Identifying, among crystals of space group P-4m2, a crystal of given effective electron mass

The aim is to identify, among 12 crystals of space group P-4m2, a crystal whose effective electron mass is 1.22 mₑ within 0.05 mₑ. Candidates are calculated sequentially with PBEsol, using VASP 6.6.1.

Values of minimum direct gap for the candidates, as obtained in earlier calculations, are collected below.

| candidate | minimum direct gap (eV) |
|---|---|
| Zr3TiO8 | 2.3 |
| AlGa2As3 | 0.8 |
| Mg3CdO4 | 1.7 |
| Hf4Ti2SiGeO16 | 3.9 |
| ZnCd3S4 | 1.2 |
| CsKMgSe2 | 1.8 |
| Rb2Ge2Br3Cl3 | 0.3 |
| Zr2HfTiO8 | 2.3 |
| GeSiC2 | 1.7 |
| ZrGeO4 | 1.1 |
| LiAl3As2Se2 | 1.8 |
| LiInSe2 | 1.2 |

Earlier results show that for crystals of space group P-4m2 the effective electron mass is mostly larger when the minimum direct gap is larger. The choice of candidates follows this trend.

For the first candidate, Hf4Ti2SiGeO16, the effective electron mass comes out as 1.73 mₑ. Since the value exceeds the target, the search moves to a smaller minimum direct gap and takes Zr3TiO8 (2.3 eV). Its result is 1.20 mₑ. This meets the target within the tolerance, and the crystal sought is thus identified.